There are 16 crystals that contain iridium to choose from. We want one with a formation energy of −0.503 eV/atom, give or take 0.040 eV/atom. Each candidate is calculated in turn with PBEsol in the unnamed plane-wave code. For each candidate, the table shows its known mean atomic mass.

\begin{tabular}{lrr}
\hline
candidate & structure & mean atomic mass (u) \\
\hline
Ti3Ir3SiGe2 & P3 & 99 \\
TaIr2Mo5 & P-4m2 & 131 \\
Ir5Si3Ge2 & P4/mmm & 119 \\
LiAl2Ir & Heusler & 63 \\
Ti5Ir3 & P4/mmm & 102 \\
IrRuO4 & Cmmm & 60 \\
NiIrSi4 & R-3m & 61 \\
Al7Ir & Cmmm & 48 \\
IrW7 & Pm-3 & 185 \\
NbRhIr2 & P4/mmm & 145 \\
TiIrRuW & P4mm & 131 \\
CuIr & Pmmn & 128 \\
ZrIr3 & P6\_3/mmc & 167 \\
PtRhIr2 & I4/mmm & 171 \\
CoIr3W2 & R-3m & 167 \\
Lu4Zn2CuIr & R-3m & 136 \\
\hline
\end{tabular}

Earlier results give a useful hint, at least for crystals that contain iridium. The mean atomic masses and formation energies mostly move together. So a candidate with a higher mean atomic mass likely has a higher formation energy.

The search begins with Ti3Ir3SiGe2. The calculation gives −0.826 eV/atom. Too low. Lu4Zn2CuIr has a higher mean atomic mass, namely 136 u, so it comes next. It gives −0.486 eV/atom. So the search has found its crystal. It took two runs.